One candidate at a time, MACE-MPA-0 calculations in MACE 0.3.16 give the mean nearest-neighbour distance of 10 crystals of three elements until one reaches 2.2642 Å, within 0.0200 Å.

For all candidates, the mean atomic mass is available beforehand:

| candidate | structure | mean atomic mass (u) |
|---|---|---|
| Sc3In2N5 | Immm | 43 |
| Y3In2N5 | Immm | 57 |
| GaAlN2 | P-4m2 | 31 |
| Cu2AgSn | Heusler | 88 |
| Hg2SeS | Cm | 128 |
| Zr2SiC | Pmmn | 56 |
| Fe7NiPt8 | Cmmm | 126 |
| CsLaBi | I4/mmm | 160 |
| KCdF3 | cubic perovskite | 42 |
| Ni2PdPt | Pmmm | 105 |

For crystals of three elements, a higher mean atomic mass has mostly come with a larger mean nearest-neighbour distance in earlier results, and the choice uses this. To begin, Ni2PdPt was calculated. It gives 2.6279 Å. To bring the value down, the next candidate has a lower mean atomic mass: Y3In2N5 (57 u). It returns 2.3807 Å. A straight line through the last two results puts the target at a mean atomic mass of about 34 u. Closest among those left is GaAlN2 (31 u), which gives 1.9212 Å. The last two points suggest, on a straight line, a mean atomic mass of about 50 u. With 56 u, Zr2SiC is the closest remaining choice, giving 2.3706 Å. Linear estimate from the last two results: a mean atomic mass near 50 u. Of the remaining candidates, Sc3In2N5, at 43 u, comes nearest. Result: 2.2601 Å. This is the crystal that was looked for.